At what pressure does the lattice parameter a of TiSe5 (Cmcm) reach 3.5515 Å, within 0.0010 Å? Calculations with SCAN+rVV10 in VASP were used to find out. Calculations are available only at the following settings: 0, 0.5, 1 and 1.5 GPa.

Starting from 0 GPa, the first result is 3.5587 Å.

The value so far is too high. Since pressure usually shortens the lattice parameters, the next setting to try is 1 GPa, which gives 3.5425 Å.

A straight line through the last two runs reaches the target at about 0.44 GPa. The nearest available setting is 0.5 GPa, which gives 3.5511 Å.

The search is finished: the result lies within the tolerance, reached in three runs.

The runs described in this entry are summarised below, in the order in which they were run.

| pressure (GPa) | a (Å) |
|---|---|
| 0 | 3.5587 |
| 1 | 3.5425 |
| 0.5 | 3.5511 |